The question is which biaxial strain in the (0001) plane gives Al2SeS (P-6m2) a volume per atom of 22.890 Å³, with a tolerance of 0.050 Å³. r2SCAN+D4 calculations in VASP 6.6.1 settle it. Runs are restricted to -1.6, -0.8, 0, +0.8 and +1.6 %, and the search is confined to these settings.

Starting at 0 %, the result is 23.396 Å³.

It is known that stretching a crystal usually gives it more volume. Because the current value is too high, the next run used −1.6 % and obtained 22.856 Å³.

That result is within the tolerance, and the search stops after two runs.